The goal is to find the biaxial strain in the (001) plane at which the volume per atom of AlP (zinc blende) comes to 21.231 Å³, give or take 0.050 Å³. The tool for this is PBE, run in GPAW. The calculations could be run only at -1.5, 0, +1.5 and +3 %.

The search begins at 0 %, which gives 20.934 Å³. So far the value is too low. Physics tells us that stretching a crystal usually gives it more volume. That points the search toward +1.5 %. The run there gives 21.245 Å³. This meets the target closely enough, and the search ends.